**Tuning the maximum zone-centre vibration frequency of Cd4Te2SeS (Pmm2) by share of Cd replaced by Zn**

The question addressed here is at which share of Cd replaced by Zn the maximum zone-centre vibration frequency of Cd4Te2SeS (Pmm2) equals 249.27 cm⁻¹ to within 1.00 cm⁻¹. Calculations with MACE-MPA-0 in MACE are used to answer it. The available runs are restricted to the settings 0, 25, 50, 75 and 100 %.

The search starts at 0 %, where the result is 232.77 cm⁻¹. Because the initial run was made at the extreme setting and its value was too low, the search could continue in one direction only. At 25 % the value is 241.83 cm⁻¹. A linear estimate from the last two runs places the target near 46 %. The closest setting available, 50 %, yields 245.96 cm⁻¹. The last two results, joined by a straight line, reach the target at roughly 70 %. At 75 %, the nearest available setting, the result is 251.10 cm⁻¹. No available setting reproduces the target of 249.27 cm⁻¹ within the tolerance. It lies between the results for the neighbouring settings 50 % and 75 %, of which 75 % is closer, with 251.10 cm⁻¹. Linear interpolation between the two gives about 66 %.